**Finding a crystal with a wanted longitudinal speed of sound among crystals that contain palladium**

Using PBE in VASP 6.6.1, we calculate the longitudinal speed of sound of 13 crystals that contain palladium one at a time until we find one at 4.911 km/s, within 0.070 km/s. We start from the mean nearest-neighbour distance of each candidate, which earlier calculations provide:

```
candidate	mean nearest-neighbour distance (Å)
LaPd2Sn (P4/mmm)	3.055
MgPd3 (Cu3Au type)	2.805
Pd5PtSi3 (Amm2)	2.470
YZnAlPd (F-43m)	2.875
ZrTiPd2Sn2 (P-4m2)	2.723
ZnPd (P4/mmm)	2.673
ZnPdO2 (Pmna)	2.034
InCuAgPd (P3m1)	2.741
BePd (CsCl type)	2.450
Ni2Pd (I4/mmm)	2.516
TiPd3 (Cu3Au type)	2.774
PdO (P4_2/mmc)	2.052
NiPdGe2 (Pmm2)	2.475
```

Earlier results for crystals that contain palladium show that those with a larger mean nearest-neighbour distance mostly have a lower longitudinal speed of sound. We use this to guide the choice of candidates.

For the first candidate, InCuAgPd, the result is 3.752 km/s. Since the value is too low, we picked PdO, which has a smaller mean nearest-neighbour distance of 2.052 Å. The result is 5.095 km/s. That is too high, so the next candidate should have a larger mean nearest-neighbour distance. We chose Pd5PtSi3, whose mean nearest-neighbour distance is 2.470 Å, and it gives 4.959 km/s. That matches the target of 4.911 km/s within the tolerance, and the search ends after three runs.